Which of 14 crystals of space group R3m that contain sulfur has a formation energy of −0.16 eV/atom, within 0.03 eV/atom? To answer this, we calculate the formation energy of one candidate after another with rev-vdW-DF2 in Quantum ESPRESSO. The table below gives the mean atomic mass of every candidate, which is known beforehand.

```
candidate   mean atomic mass (u)
CdSnS2                      73.8
SnSb2Te2S2                  97.4
PbSnS3                      84.4
CuPbTeS                    107.6
ZnSnS2                      62.1
GaHgSeS                     95.3
NbS2                        52.3
PbSnS2                      97.5
ZnPbS2                      84.2
BePbTeS                     94.0
In2SeS                      85.2
Ga2SeS                      62.6
InGeBiS4                    75.0
Al2SeS                      41.2
```

Since earlier results for crystals of space group R3m that contain sulfur show that a higher mean atomic mass mostly accompanies a higher formation energy, we let the mean atomic mass guide the choice. We begin with InGeBiS4, for which the calculation gives −0.46 eV/atom. The value lies below the target, which points to a crystal with a higher mean atomic mass. For GaHgSeS, with 95.3 u, the result is −0.18 eV/atom. The value is within the tolerance of the target, and this crystal is the one sought.